Screening crystals of space group P6_3mc by minimum direct gap

Which of 11 crystals of space group P6_3mc has a minimum direct gap of 0.8 eV, within 0.1 eV? We calculate the minimum direct gap for one candidate at a time with r2SCAN+D3(BJ) in GPAW. These calculations start from structures relaxed with PBE+D3(BJ). Each candidate's mean atomic mass is already available. The table lists it.

\begin{tabular}{lr}
\hline
candidate & mean atomic mass (u) \\
\hline
Ga2TeSe & 86.5 \\
SiC & 20.0 \\
GaSe & 74.3 \\
GaInTe2 & 109.9 \\
ZnPbTe2 & 131.9 \\
Al2SeS & 41.2 \\
SnS2 & 60.9 \\
BiTeCl & 124.0 \\
Ga2SeS & 62.6 \\
GaN & 41.9 \\
GaS & 50.9 \\
\hline
\end{tabular}

The search is guided by earlier results for crystals of space group P6_3mc: where the mean atomic mass is higher, the minimum direct gap is mostly smaller.

1. The search begins with GaInTe2, which gives 0.6 eV.
2. We need a higher value and therefore a lower mean atomic mass. The next candidate, Ga2TeSe (86.5 u), yields 0.7 eV.

This crystal is the one that was looked for, and the search ends.